For YSc4InN6 (Amm2), the biaxial strain in the (001) plane required to bring the density to 4.600 g/cm³, within 0.009 g/cm³, was established by a series of PBEsol calculations with GPAW 26.7.0. Only the settings -2.4, -1.2, 0, +1.2 and +2.4 % could be sampled in the calculations.

The first calculation, performed at 0 %, yielded 4.641 g/cm³.

The value obtained so far was too high. Since stretching a crystal usually lowers its density, the search moved to +2.4 %, which gave 4.558 g/cm³.

The target is reached at about +1.2 % according to a straight line through the last two results. At +1.2 %, the closest available setting, 4.597 g/cm³ was found.

Agreement within the tolerance was thereby reached after three runs, and the search was ended.